We want to find the share of Al replaced by In at which AlSb (zinc blende) has a Young's modulus of 50.82 GPa, with a tolerance of 1.00 GPa. To do this, we run PBEsol calculations in VASP at several settings. The calculations can only be run at the following settings: 0, 25, 50, 75 and 100 %.

At 0 %, the starting point, the calculation yields 73.30 GPa. With the starting setting at one extreme and its result too high, the remaining options all lay in one direction. Following that direction, 25 % was run next and gave 67.40 GPa. A straight line through the last two runs reaches the target at about 95 %. The nearest available setting is 100 %, which gives 51.44 GPa. The value is within the tolerance, which completes the search after three runs.

To see the runs side by side, the table below gives each of them in the order it was carried out.

| share replaced (%) | Young's modulus (GPa) |
|---|---|
| 0 | 73.30 |
| 25 | 67.40 |
| 100 | 51.44 |